Which of 14 crystals of four elements has a bulk modulus of 184.34 GPa, within 4.00 GPa, is determined by calculating the bulk modulus for one candidate at a time with WC in SIESTA.

Listed below is the formation energy of every candidate, as known from earlier calculations.

| candidate | formation energy (eV/atom) |
|---|---|
| TaNbP2O10 (P4mm) | -2.5430 |
| Sr2TiPbO6 (Fm-3m) | -2.6133 |
| K2TaBiO6 (Fm-3m) | -1.9601 |
| InAgSeS (R3m) | -0.3896 |
| Na2ZnHgH6 (Fm-3m) | -0.0441 |
| CoNiAu2Sn4 (C2/m) | -0.1288 |
| MgZnCd2O4 (P-4m2) | -1.5758 |
| TaNbAl2O8 (Cm) | -2.9730 |
| ZnAlSbSe (R3m) | -0.3347 |
| Na2YTe2F (Cmmm) | -1.7067 |
| Zn3CdSeS3 (P3m1) | -0.7019 |
| SrCaPI (P4/mmm) | -1.3638 |
| MgHgPb2As4 (I-4) | 0.0050 |
| Zn4TeSe2S (Pmm2) | -0.5582 |

Among crystals of four elements, a higher formation energy has mostly gone with a lower bulk modulus in earlier results. The choice of candidate is guided by this. Calculation of the first candidate, Na2YTe2F, yields 38.46 GPa. With the result too low, TaNbAl2O8 is calculated next, as its formation energy of -2.9730 eV/atom is lower. The value obtained is 185.36 GPa. The target of 184.34 GPa is met, so this is the crystal that was looked for.